We want to find the pressure at which SrCaZrHfO6 (F-43m) has a mean nearest-neighbour distance of 2.200 Å, within 0.002 Å. The runs are done with PBEsol, using VASP. It is worth stating the constraint explicitly: the only settings available for runs are 0, 3, 6 and 12 GPa.

The first run, at 0 GPa, gives 2.213 Å. The value so far is too high. Since pressure usually brings the atoms closer together, the next setting should lie on the side this indicates, and so we take 3 GPa, which gives 2.201 Å. This result is within the tolerance, so the search is finished.